The band gap is to be calculated, candidate by candidate, for 11 crystals of space group I4_1/amd until one matches 5.7 eV within 0.2 eV. All runs use r2SCAN in the unnamed plane-wave code.

Previous calculations provide the following values of formation energy for the candidates:

\begin{tabular}{lr}
\hline
candidate & formation energy (eV/atom) \\
\hline
Sc2C & -0.5963 \\
HfSnO4 & -2.5561 \\
TaBO4 & -2.9301 \\
ThSiO4 & -3.6298 \\
BiVO4 & -2.1155 \\
TiB & -0.8694 \\
LuAsO4 & -2.5857 \\
ThGe2 & -0.5571 \\
LaAgO2 & -2.3060 \\
HfNbC2 & -0.9323 \\
HfTiC2 & -1.0355 \\
\hline
\end{tabular}

Among crystals of space group I4_1/amd, previous calculations indicate that those with a higher formation energy tend to have a smaller band gap. The search uses this trend.

Starting with HfSnO4, we obtain a band gap of 3.2 eV. The result falls short of the target. We turn to ThSiO4, whose formation energy is lower at -3.6298 eV/atom, and obtain 5.6 eV. This is the crystal sought, and the search ends after two runs.